### Adjusting biaxial strain in the (111) plane to reach a chosen volume per atom in Si (diamond)

I wanted to find the biaxial strain in the (111) plane at which the volume per atom of Si (diamond) reaches 20.05 Å³, within 0.07 Å³, using PBEsol calculations in Quantum ESPRESSO 7.5. My runs are restricted to a fixed set of settings, namely -1.5, 0, +1.5 and +3 %.

Starting point: +1.5 %, result 20.50 Å³. At this point the result is too high. I know that stretching a crystal usually gives it more volume, so the next setting to try is -1.5 %. It gave 19.58 Å³.

From a straight line through the last two runs I expected the target near 0.0 %. The run at 0 %, the nearest setting, gave 20.04 Å³. The result lies within the tolerance of the target, so no further runs are needed.